Tuning the density of Cu2ZnSnS4 (I-4) by adjusting the share of S replaced by Se

The target is a density of 5.451 g/cm³ for Cu2ZnSnS4 (I-4), to within 0.060 g/cm³. Runs with PET-OMAD-S+D3(BJ) in UPET 0.3.1 at different values of the share of S replaced by Se are used to locate it. The available settings for this search are 0, 25, 50, 75 and 100 %, so the answer has to be taken from these alone.

Starting at 75 %, we obtain 5.726 g/cm³. The first value is too high. A run at 100 % is needed to establish the direction, and it gives 5.955 g/cm³. A straight line through the last two runs reaches the target at about 45 %. The nearest available setting is 50 %, which gives 5.466 g/cm³. The search is therefore complete after three runs.

The complete set of runs, in order of execution, is given in the table that follows.

```
share replaced (%)  density (g/cm³)
75                            5.726
100                           5.955
50                            5.466
```